Among 10 cadmium-doped crystals, we seek a change in volume per atom of 2.9 %, within 0.2 %. Each trial is one r2SCAN+rVV10 calculation in the unnamed code.

From earlier calculations, the candidates have the following values of distance to the site's neighbours.

\begin{tabular}{lrrr}
\hline
candidate & crystal structure & defect & mean distance to neighbours (Å) \\
\hline
Ga2In2Se3S & P3m1 & Cd-doped, cell of 32 atoms & 2.65 \\
SnO & P4/nmm & Cd-doped, cell of 32 atoms & 2.31 \\
Mg2InAgTe4 & I-42m & Cd-doped, cell of 40 atoms & 2.81 \\
SnS2 & CdI2 type & Cd-doped, cell of 27 atoms & 2.64 \\
YAlO3 & Pnma & Cd-doped, cell of 40 atoms & 2.13 \\
GeSb4Te6S & P-3m1 & Cd-doped, cell of 48 atoms & 3.04 \\
PbTiO3 & P4mm & Cd-doped, cell of 40 atoms & 2.20 \\
Nb3Sn & Pm-3n & Cd-doped, cell of 32 atoms & 2.97 \\
Cu2ZnSnSe4 & I-42m & Cd-doped, cell of 32 atoms & 2.62 \\
SrTiO3 & I4/mcm & Cd-doped, cell of 40 atoms & 2.12 \\
\hline
\end{tabular}

Use the trend found earlier for cadmium-doped crystals: a larger distance to the site's neighbours mostly means a smaller change in volume per atom.

Candidate 1 is Cd-doped SnS2, which gives -2.8 %. This is too low, so a crystal with a smaller distance to the site's neighbours comes next: Cd-doped YAlO3, with a distance to the site's neighbours of 2.13 Å. It gives 4.2 %. A linear estimate places the target at about 2.22 Å in distance to the site's neighbours. Of the remaining crystals, Cd-doped PbTiO3 (2.20 Å) is nearest. Result: 5.9 %. Cd-doped PbTiO3 goes the wrong way, contrary to the rule of thumb. So distance to the site's neighbours is not the whole story. We go on. Since the value is too high, Cd-doped Cu2ZnSnSe4 follows, its distance to the site's neighbours being larger at 2.62 Å. It yields 2.9 %. This is the one looked for. It agrees with 2.9 % within the tolerance.